At which biaxial strain in the (001) plane does the strain normal to the plane of GaAs (zinc blende) come to −0.64 %, within 0.10 %? This is answered by Tersoff calculations carried out in LAMMPS 22 Jul 2025. Calculations can be carried out only at -1.5, -0.75, +0.75 and +1.5 %.

The first run, at −1.5 %, gives 1.16 %. It is known that a crystal that is stretched in a plane usually gets thinner across it. With the current value too high, −0.75 % was therefore chosen next, and 0.58 % was obtained. The linear estimate based on the last two runs is +0.83 %. Taking the nearest available setting, +0.75 %, yields −0.59 %. With this, −0.64 % is matched within the tolerance after three runs, and the search is closed.